Calculations with VASP, using LDA, are performed candidate by candidate in order to find which of 9 crystals of the CsCl type has a Grüneisen parameter of 1.61, within 0.02.

The formation energy of every candidate is already known from previous calculations. The values are as follows.

| candidate | formation energy (eV/atom) |
|---|---|
| AlIr | -0.967 |
| AlRu | -0.647 |
| VCr | -0.093 |
| CaTl | -0.565 |
| VMo | -0.136 |
| AlCo | -0.693 |
| AlNi | -0.711 |
| MgAg | -0.273 |
| CaHg | -0.684 |

Earlier results for crystals of the CsCl type show that those with a higher formation energy mostly have a smaller Grüneisen parameter, and this guides the choice of candidate.

The calculation for AlRu, the first candidate, yields 1.85.

To lower the result, a candidate with a higher formation energy is needed, and MgAg (-0.273 eV/atom) is calculated next, giving 2.05.

With MgAg, the value has moved in the wrong direction, so factors other than the formation energy must play a part. The search goes on. The next candidate, VCr, has a higher formation energy, namely -0.093 eV/atom, since the last result was too high. Its value is 1.60.

The result agrees with the target of 1.61 to within the tolerance, so this crystal is the one required.